Tuning the surface energy of ZnBeGeSnP4 (I-4) by thickness of a film with (100) faces

Target: a surface energy of 0.955 J/m² for ZnBeGeSnP4 (I-4), within 0.006 J/m². Variable: thickness of a film with (100) faces. Method: PBEsol in the unnamed plane-wave code. Only the following settings are available: 5.4, 8.1, 10.8 and 13.5 Å.

The first run is at 8.1 Å. It gives 1.022 J/m².
The result exceeds the target. To find the direction, a second run is made at 13.5 Å. Result: 1.074 J/m².
Wrong direction. So 5.4 Å, on the other side, is next. Result: 0.958 J/m².
That meets the tolerance, and the search stops after three runs.